Which of 8 crystals that contain aluminium has a band gap of 0.819 eV, within 0.100 eV? The band gap is calculated for one candidate at a time with LDA in GPAW. A separate relaxation with r2SCAN supplied the crystal structures.

For each candidate, the mean atomic mass is known in advance, as listed below.

| candidate | structure | mean atomic mass (u) |
|---|---|---|
| Al8SiCS2N4 | Amm2 | 23.5 |
| Al2GaB3N6 | P31m | 20.0 |
| Zn2AlGa3O8 | R-3m | 35.4 |
| InAlN2 | P-6m2 | 42.5 |
| AlGa7N8 | Cm | 39.2 |
| AlGaIn3AsP4 | Cm | 64.0 |
| AlIn2SbAs2 | I-4m2 | 88.0 |
| AlAgTeS | P1 | 73.6 |

Among crystals that contain aluminium, a higher mean atomic mass has in earlier results mostly gone together with a smaller band gap. The search draws on this tendency.

A first calculation for AlGa7N8 gives a band gap of 2.278 eV. The value lies above the target. A higher mean atomic mass is called for, and AlGaIn3AsP4, at 64.0 u, gives 0.677 eV. The next candidate, InAlN2, has a lower mean atomic mass of 42.5 u, since the last result was too low. It gives 0.719 eV. This meets the target of 0.819 eV within the tolerance. The crystal sought has been found after three runs.